The task is to find, among 10 crystals of space group P3m1, one with an elastic constant C33 of 89.3 GPa ± 10.0 GPa. The candidates are calculated one after another with r2SCAN in VASP. Earlier calculations have already determined the volume per atom of each candidate. These values are listed here.

| candidate | volume per atom (Å³) |
|---|---|
| AlGaBi2 | 32.4 |
| Al2GaP3 | 20.4 |
| ScAlGaN3 | 9.7 |
| In3SbAs2 | 30.7 |
| MgSnPbS3 | 23.0 |
| MgSnPbTe3 | 31.3 |
| MgHg2Te2Se | 32.8 |
| Al3P2N | 16.8 |
| GaInN2 | 13.5 |
| GaIn2SbP2 | 26.7 |

For crystals of space group P3m1, earlier results suggest that a larger volume per atom usually comes with a lower elastic constant C33, so the choice follows that trend.

The first candidate is GaIn2SbP2. Its elastic constant C33 comes out as 123.0 GPa. This is too high, so a crystal with a larger volume per atom is taken next: In3SbAs2, with 30.7 Å³. It gives 99.3 GPa. Its result lies within the tolerance, so this is the crystal that was looked for.